Finding the share of Pb replaced by Ta that gives SiGe4Pb3 (P-43m) a chosen mean nearest-neighbour distance

At which share of Pb replaced by Ta does the mean nearest-neighbour distance of SiGe4Pb3 (P-43m) equal 2.4929 Å, within 0.0050 Å? Calculations with r2SCAN in the unnamed code settle it. Only 0, 33.3, 66.7 and 100 % can be used. Other settings are not available for runs.

A first calculation at 100 % gives 2.4575 Å. The first run used the setting at one end of the range. Its value was too low. Only settings on one side remain. The next run uses 66.7 %. It gives 2.4940 Å. This is within the tolerance. The search ends.